**Finding the pressure that gives ScB2 (P6/mmm) a chosen lattice parameter a**

Suppose we want the lattice parameter a of ScB2 (P6/mmm) to be 3.115 Å, within 0.003 Å. At which pressure does this happen? We find out through calculations with PBE, run in VASP. Only 0, 3, 6 and 12 GPa are available as settings for the runs, and any answer must be chosen from among them.

At 0 GPa, the starting point of the search, the result is 3.144 Å.

Because the current value is too high, we need to push it the other way. Here a basic physical fact helps: pressure usually shortens the lattice parameters. Following it, we choose 3 GPa and obtain 3.130 Å.

The last two runs define a straight line that crosses the target at around 6.2 GPa. At 6 GPa, the closest setting to that, the result is 3.116 Å.

That result is close enough to the target, 3.115 Å, and the search ends after three runs.